### Finding a target bulk modulus among crystals of two elements

Using PBEsol in the unnamed code, we calculate the bulk modulus of 13 crystals of two elements one at a time until one reaches 110 GPa, within 10 GPa. The table lists the volume per atom of every candidate, taken from earlier calculations.

| candidate | structure | volume per atom (Å³) |
|---|---|---|
| RhRu | P4/mmm | 13.41 |
| BN | wurtzite | 5.88 |
| WC | rock salt | 10.26 |
| GeC | zinc blende | 11.89 |
| GeO2 | P4_12_12 | 14.88 |
| FeCu3 | Cu3Au type | 11.47 |
| SiGe | P2_1 | 19.02 |
| LaMg7 | P4/mmm | 24.59 |
| V4Pd5 | I4/mmm | 13.81 |
| ScAg | CsCl type | 19.34 |
| Fe3Co5 | I4/mmm | 10.74 |
| NiSe2 | Pnnm | 17.25 |
| NbNi3 | P6_3/mmc | 11.89 |

Among crystals of two elements, a larger volume per atom mostly goes with a lower bulk modulus, according to earlier results. This guides our next pick.

Our first choice, WC, yields 392 GPa. Since the value lies above the target, we move to a larger volume per atom and take ScAg, at 19.34 Å³. It yields 92 GPa. Linear estimate: a volume per atom of about 18.80 Å³. Among the remaining crystals, SiGe (19.02 Å³) comes nearest, and its result is 69 GPa. The result for SiGe moves away from the target, against the rule of thumb, so the volume per atom does not decide everything. Since the value lies below the target, we move to a smaller volume per atom and take NiSe2, at 17.25 Å³. It yields 110 GPa. This crystal meets the requirement, and we end the search.